# Searching among sheets that contain boron for a target electron affinity

Among 9 sheets that contain boron, one is sought with an electron affinity of 2.54 eV, within 0.07 eV. Since each electron affinity must be calculated with rev-vdW-DF2 in VASP, the candidates are taken one by one.

Values of the mean nearest-neighbour distance from earlier calculations are available for all candidates and are listed below.

| candidate | form | mean nearest-neighbour distance (Å) |
|---|---|---|
| BAs | single layer | 1.956 |
| B2O3 | 3 layers | 1.374 |
| B2AsN | 2 layers | 1.597 |
| BSb | single layer | 2.156 |
| B3P2N | 2 layers | 1.595 |
| B2SeC | 3 layers | 1.745 |
| BN | turned 180°, N over B | 1.449 |
| InB2N3 | 3 layers | 1.568 |
| BP | turned 180°, B over a hollow | 1.852 |

For sheets that contain boron, earlier results indicate that a larger mean nearest-neighbour distance mostly goes with a larger electron affinity, and the choice of candidates is guided by this.

1. We begin with B3P2N, which gives 4.30 eV.
2. Since the value lies above the target, B2O3 follows, with its smaller mean nearest-neighbour distance of 1.374 Å. It yields 2.56 eV.

With this value the target of 2.54 eV is met within the tolerance, and this crystal is taken as the one sought.